Here the question is which of 11 films with (100) faces that contain bromine gives an ionisation energy of 6.121 eV. A deviation of 0.080 eV is allowed. The ionisation energy is calculated candidate by candidate, using PBEsol in GPAW 26.7.0. The table below shows the mean nearest-neighbour distance for each candidate. These values come from earlier calculations.

<table>
<tr><th>candidate</th><th>crystal structure</th><th>film</th><th>mean nearest-neighbour distance (Å)</th></tr>
<tr><td>Cs3I2Br(100)</td><td>Cmmm</td><td>9.4 Å</td><td>3.762</td></tr>
<tr><td>K5Br2Cl3(100)</td><td>Immm</td><td>6.7 Å</td><td>3.088</td></tr>
<tr><td>LiAg2Br3(100)</td><td>Cmmm</td><td>8.4 Å</td><td>2.757</td></tr>
<tr><td>LiAlBr4(100)</td><td>Cmmm</td><td>12.6 Å</td><td>2.459</td></tr>
<tr><td>PbBr2(100)</td><td>rutile</td><td>17.6 Å</td><td>2.928</td></tr>
<tr><td>PbBrF(100)</td><td>P4/nmm</td><td>4.1 Å</td><td>2.505</td></tr>
<tr><td>Cd3Br4F2(100)</td><td>I4/mmm</td><td>15.8 Å</td><td>2.412</td></tr>
<tr><td>Cs5Br4Cl(100)</td><td>I4/m</td><td>5.6 Å</td><td>3.418</td></tr>
<tr><td>Rb2CuBr2Cl2(100)</td><td>Cmce</td><td>8.1 Å</td><td>2.635</td></tr>
<tr><td>SrBrF(100)</td><td>P4/nmm</td><td>10.4 Å</td><td>2.654</td></tr>
<tr><td>CsAuBr3(100)</td><td>I4/mmm</td><td>3.8 Å</td><td>2.681</td></tr>
</table>

Among films with (100) faces that contain bromine, a larger mean nearest-neighbour distance mostly goes with a lower ionisation energy. Earlier results show this. We use it to pick the next candidate.

The search begins with K5Br2Cl3(100). The ionisation energy is 5.569 eV. The value is too low. The next crystal, CsAuBr3(100), has a smaller mean nearest-neighbour distance: 2.681 Å. It gives 5.710 eV. This lies below the target. A smaller mean nearest-neighbour distance should help. LiAlBr4(100) is taken next, with a mean nearest-neighbour distance of 2.459 Å. The result is 6.175 eV. The search ends here. This crystal is the one sought.